The aim is to find, among 12 crystals that contain magnesium, one with an effective electron mass of 0.37 mₑ, within 0.01 mₑ. Candidates are calculated one by one with LDA in CP2K. Earlier calculations provide these band gaps for the candidates:

\begin{tabular}{lr}
\hline
candidate & band gap (eV) \\
\hline
Mg6TeSe5 (P31m) & 2.21 \\
MgZn3Se4 (P3m1) & 1.34 \\
Mg4TeSeS2 (P3m1) & 1.14 \\
MgZn2CdSe2S2 (Cm) & 1.43 \\
NaMgAs (P4/nmm) & 0.99 \\
MgCdCl4 (P2/c) & 3.64 \\
Mg3ZnSe4 (Cm) & 1.88 \\
MgCdSnO3 (Pmm2) & 0.49 \\
MgCd3Se4 (P-43m) & 0.84 \\
MgSe2 (Pa-3) & 1.52 \\
Mg2Zn2CdTe5 (I-4m2) & 1.36 \\
MgSiAs2 (Pna2\_1) & 1.47 \\
\hline
\end{tabular}

Among crystals that contain magnesium, earlier results link a larger band gap to a larger effective electron mass in most cases. The search uses this.

1. The first candidate is Mg4TeSeS2, with an effective electron mass of 0.21 mₑ.
2. The value falls short of the target, which points to a larger band gap. Mg3ZnSe4, with 1.88 eV, gives 0.15 mₑ.
3. The result for Mg3ZnSe4 moved away from the target, against the rule of thumb, so the band gap is not all that counts. The search goes on. Since the result lies below the target, MgCdCl4 comes next, with a larger band gap of 3.64 eV. Its value is 0.38 mₑ.

MgCdCl4 meets the target with 0.38 mₑ, after three runs.